Sought: the strain along [111] under uniaxial stress at which YRh3C (Pm-3m) has a volume per atom of 14.700 Å³, within 0.010 Å³. Calculated with PBE in the unnamed plane-wave code. Calculations can be run at -1.5, 0, +1.5 and +3 % only.

The first run, at +1.5 %, gives 14.607 Å³.

So far the result is too low, and because stretching a crystal usually gives it more volume, the search moves to +3 %: 14.694 Å³. That is close enough to the target, so the search stops here.